Which strain along a shortest lattice vector under uniaxial stress gives AlBN2 (single layer) a mean nearest-neighbour distance of 1.5418 Å? A result within 0.0010 Å counts as a hit. Runs are made with rSCAN in VASP 6.6.1. Settings in between cannot be run. The allowed settings are 0, +1.5, +3 and +6 %.

The first run is at 0 %. It gives 1.5294 Å. Our value is too low. It is known that stretching a crystal usually moves its atoms apart. This points to +3 % as the next setting. With +3 %, the value is 1.5412 Å. The result agrees with 1.5418 Å within the tolerance. The search ends after two runs.